# Search over strain along [001] under uniaxial stress for a target minimum direct gap in W3MoS8 (Imm2)

Calculations with GFN1-xTB in tblite are used to find the strain along [001] under uniaxial stress at which the minimum direct gap of W3MoS8 (Imm2) equals 1.844 eV to within 0.010 eV. Prior to these calculations, all structures had been relaxed with PBE+D3(BJ). Runs can only be made at the following settings: -1.2, 0, +1.2 and +2.4 %.

Run 1 at 0 %: 1.785 eV. Since the value is too low and one run does not show the trend, the next run is at -1.2 %. Result: 1.842 eV. The search ends here, since the result is close enough to the target. Total: two runs.